Among 12 crystals of space group R3m that contain tellurium, we look for a mean nearest-neighbour distance of 2.864 Å, to within 0.020 Å, running PET-OMat-S in UPET 0.3.1 for one candidate after another.

The table below lists the mean atomic mass of each candidate, which is already known.

```
candidate    mean atomic mass (u)
HgZnTe2                     130.3
Mg2Hg2TeSe3                 101.8
Mg2Cd2TeSe3                  79.7
MgZn4Te5                     92.4
Zn5TeSeS3                    63.0
CuHgTeS                     105.9
CdPb4Te4S                   148.4
MgCd3Te4                    109.0
Ge3PbTe4                    116.9
AgSnTeSe                    108.3
GeSn4Te4Se                  113.7
Mg2Zn2TeSe3                  68.0
```

Guiding the choice is a trend from earlier results for crystals of space group R3m that contain tellurium: those with a higher mean atomic mass mostly have a larger mean nearest-neighbour distance.

A first calculation, for CdPb4Te4S, returns 3.136 Å.

Since the result exceeds the target, Ge3PbTe4 follows, with a lower mean atomic mass of 116.9 u, and yields 2.874 Å.

With a result matching 2.864 Å, this crystal is the one looked for. It took two runs.